### Finding the biaxial strain in the (001) plane that gives Si7C (C2/m) a desired volume per atom

To find out which biaxial strain in the (001) plane gives Si7C (C2/m) a volume per atom of 17.448 Å³, within 0.030 Å³, we carry out a series of Tersoff calculations in LAMMPS. Calculations are available only at the following settings: 0, +0.75, +1.5 and +2.25 %.

Starting at 0 %, the result is 17.085 Å³. The value so far is too low. Since stretching a crystal usually gives it more volume, the next setting to try is +0.75 %, which gives 17.258 Å³. A linear estimate from the last two points puts the target near +1.57 %, so we run at +1.5 %, the closest setting, and obtain 17.433 Å³. This is close enough to 17.448 Å³ to end the search, which took three runs in total.

It is useful to see these runs side by side, so the table below repeats each of them in the order in which it was made.

```
strain (%)  volume per atom (Å³)
0                         17.085
0.75                      17.258
1.5                       17.433
```